Calculations with PBE+D4 in CP2K 2026.2 were run to find the biaxial strain in the (100) plane that brings the strain normal to the plane of AlAg (C2/m) to −0.968 %, within 0.100 %. At present, runs can be set up at -1, -0.5, +0.5 and +1 % only.

The first run, at −1 %, gives 1.458 %. So far the value is too high. Since a crystal that is stretched in a plane usually gets thinner across it, the next setting lies on the side that corrects this, and −0.5 % gives 0.710 %.

Drawing a straight line through the last two results puts the target near +0.62 %, so the next run is at +0.5 %. It gives −0.684 %. Still short of the target after a step in the right direction, the search moves on to +1 %, which gives −1.380 %. Here no available setting meets the tolerance. The target of −0.968 % falls between the results for the adjacent settings +0.5 % and +1 %. The closest result is −0.684 %, from +0.5 %. On a straight line between the two, the target would lie at about +0.70 %.

For reference, the complete set of runs is tabulated here in chronological order.

| strain (%) | normal strain (%) |
|---|---|
| −1 | 1.458 |
| −0.5 | 0.710 |
| 0.5 | −0.684 |
| 1 | −1.380 |